**Worked problem: a target mean nearest-neighbour distance among crystals of space group R3**

Problem: which of 12 crystals of space group R3 has a mean nearest-neighbour distance of 2.3029 Å, within 0.0200 Å? The mean nearest-neighbour distance is calculated with PBEsol in VASP, one candidate at a time. The table gives the known mean atomic mass of the candidates:

```
candidate       mean atomic mass (u)
InNi2BiO6                       53.7
YScGa2O6                        36.9
AgAu3Sn4                       146.7
Li7HfO6                         23.1
MnNiO3                          32.3
LiSn2BiO6                       54.9
Co8Si7Ge                        46.3
KLiTaNbS6                       51.2
Mg3ZnSi2Sn2O12                  31.2
Li2TaSbS6                       50.9
Pd4Se5S3                        76.4
Al4Co3Ni                        42.9
```

To choose the next candidate, use the trend seen earlier for crystals of space group R3: those with a higher mean atomic mass mostly have a larger mean nearest-neighbour distance. The first candidate is KLiTaNbS6, with a mean nearest-neighbour distance of 2.4188 Å. That is too high, so a crystal with a lower mean atomic mass comes next: YScGa2O6, with a mean atomic mass of 36.9 u. It gives 2.0112 Å. From the last two results, a linear estimate points to a mean atomic mass of about 47.1 u. Of the remaining crystals, Co8Si7Ge, at 46.3 u, is nearest. It gives 2.3003 Å. This is the crystal that was looked for, so the search ends here.